Data for SrRuO3 (I4/mcm): lattice parameter c against pressure

The pressure at which the lattice parameter c of SrRuO3 (I4/mcm) comes to 7.9402 Å, within 0.0030 Å, is sought. Calculations were performed with r2SCAN in VASP. No settings other than 0, 1.5, 3 and 4.5 GPa were considered in the calculations.

A first run is made at 0 GPa. It gives 7.9925 Å. The next run used 1.5 GPa, which gave 7.9748 Å. This setting was chosen on the side indicated by physics, since pressure usually shortens the lattice parameters and the preceding value was too high. The target is estimated at about 4.4 GPa by a straight line through the two latest runs. The nearest setting that can be used is 4.5 GPa, and it gives 7.9418 Å. The deviation from the target is within the tolerance. The search was therefore closed.